This search looks for a crystal among 10 single layers whose work function comes to 5.369 eV, to within 0.090 eV. Each is calculated in turn with PBEsol in VASP 6.6.1.

Earlier calculations supply mean nearest-neighbour distance for all candidates, listed below.

```
candidate    mean nearest-neighbour distance (Å)
GeSn2Te4Se2                                 2.75
HfWSe4                                      2.57
MgCuCl4                                     2.36
NbWO4                                       2.03
NbFeSe4                                     2.42
CaCuCl4                                     2.44
MnFeTe2                                     2.55
PtS                                         2.30
VGe2As                                      2.48
ZrSn2Te4Se2                                 2.80
```

Guide for the selection: in earlier results for single layers, mean nearest-neighbour distances and work functions mostly move in opposite directions. Run 1, NbFeSe4: 4.739 eV. This lies below the target. A crystal with a smaller mean nearest-neighbour distance is tried next: PtS, at 2.30 Å. The result is 5.319 eV. That matches the target of 5.369 eV, so this crystal is the answer. Search closed after two runs.